**Finding the pressure that gives ThAu2 (P6/mmm) a set lattice parameter a**

Unnamed-code calculations with r2SCAN+SOC guide the search. The target is a lattice parameter a of 4.706 Å for ThAu2 (P6/mmm), within 0.002 Å. We vary the pressure. Our data set gives results at 0, 1.5, 3, 4.5 and 6 GPa only.

We start at 0 GPa. The result is 4.743 Å.

Physics points the way here: pressure usually shortens the lattice parameters. With the value too high, we pick 3 GPa. The result is 4.723 Å.

The linear estimate from the last two runs is about 5.5 GPa. The nearest setting we can use is 6 GPa. The result is 4.705 Å.

That is close enough to 4.706 Å, and we stop here after three runs.